We search 15 crystals that contain tin for a band gap of 1.885 eV, within 0.100 eV. Each candidate needs its own calculation. These use SCAN in GPAW. The crystal structures were relaxed beforehand with PBE. For all candidates, the mean atomic mass is known in advance. It is listed below.

| candidate | structure | mean atomic mass (u) |
|---|---|---|
| GeSn2C | P3m1 | 80.52 |
| LuAuSn | half-Heusler | 163.55 |
| TiSnPb2O6 | R3m | 67.70 |
| Mn2GaAg4Sn | R-3m | 91.22 |
| SrCaTiSnO6 | I-4 | 39.03 |
| Sn2Pb2TeSeS2 | Pmm2 | 115.31 |
| Li5Sn2 | R-3m | 38.87 |
| BaSnO3 | cubic perovskite | 60.81 |
| Ge7Sn | Pmm2 | 78.39 |
| SrSnO3 | cubic perovskite | 50.87 |
| SnO2 | I4_1/amd | 50.24 |
| HfSnO4 | P-4m2 | 60.20 |
| Rb2SnF6 | P-3m1 | 44.85 |
| AuSn2PO6 | Pmm2 | 56.14 |
| GeSn | Pmm2 | 95.67 |

Among crystals that contain tin, a higher mean atomic mass mostly goes with a smaller band gap. This is known from earlier results. It guides the choice of candidates.

1. The first candidate is Mn2GaAg4Sn. Its band gap comes out as 0.000 eV.
2. This is too low. So we pick a crystal with a lower mean atomic mass: AuSn2PO6, with 56.14 u. It gives 0.602 eV.
3. The result is below the target. The next candidate should have a lower mean atomic mass. We take SrCaTiSnO6, whose mean atomic mass is 39.03 u. It gives 3.320 eV.
4. A linear estimate from the last two results points to a mean atomic mass near 48.06 u. The closest remaining candidate is SnO2 (50.24 u). The result is 1.847 eV.

The result is close enough to the target. This crystal is the answer.